We have 8 crystals of two elements. We want one with a band gap of 1.685 eV, give or take 0.100 eV. Each candidate is calculated in turn, using PBE+D3 in PySCF 2.15.1. Before these calculations, each structure was relaxed with r2SCAN. Each candidate's mean atomic mass is known in advance. The table gives it:

| candidate | structure | mean atomic mass (u) |
|---|---|---|
| AlP | zinc blende | 28.98 |
| BP | zinc blende | 20.89 |
| MgO | rock salt | 20.15 |
| AlP | wurtzite | 28.98 |
| InP | zinc blende | 72.90 |
| Ag2S | Cmcm | 82.60 |
| GaP | zinc blende | 50.35 |
| NaF | rock salt | 20.99 |

Here a rule from crystals of two elements helps. As the mean atomic mass goes up, the band gap mostly goes down in these crystals. We choose accordingly.

1. Our first calculation is for InP. It gives 0.570 eV.
2. With the result below the target, the search moved to GaP, whose mean atomic mass is lower at 50.35 u, and obtained 1.619 eV.

This crystal is the one we were looking for.